Searching crystals that contain bismuth for a target volume per atom

Here I try to find, out of 13 crystals that contain bismuth, one whose volume per atom is 19.7 Å³ within 0.8 Å³. Each candidate is calculated separately with PET-OMAD-S in UPET.

I already have the mean atomic mass for every candidate, as listed here.

\begin{tabular}{lrr}
\hline
candidate & structure & mean atomic mass (u) \\
\hline
AlBiAsP & P3m1 & 85.5 \\
CdBiS2Br & C2/m & 93.1 \\
Sc2TaBiN4 & P-6m2 & 67.0 \\
Cs2AgBiI4Br2 & I4/mmm & 125.0 \\
In2Ag3BiO6 & C2/m & 71.5 \\
Bi2Te3 & R-3m & 160.2 \\
Mg4CuBi2Sb3 & Pm & 94.4 \\
Ga2InBiAs2 & P3m1 & 102.2 \\
ZnSiBiAs & R3m & 94.3 \\
Li3Al2Bi2 & C2/m & 70.4 \\
LaSc2BiO6 & P3m1 & 53.4 \\
HfAlTlBi2 & P-4m2 & 165.6 \\
Nb2BiPS4 & P-3m1 & 69.3 \\
\hline
\end{tabular}

My choice was guided by earlier results for crystals that contain bismuth. In these, a higher mean atomic mass mostly comes with a larger volume per atom.

My first calculation is for ZnSiBiAs and gives 25.6 Å³. Too high, so next comes Nb2BiPS4 with a lower mean atomic mass of 69.3 u, giving 19.5 Å³. So this crystal is the one I was looking for, found after two runs.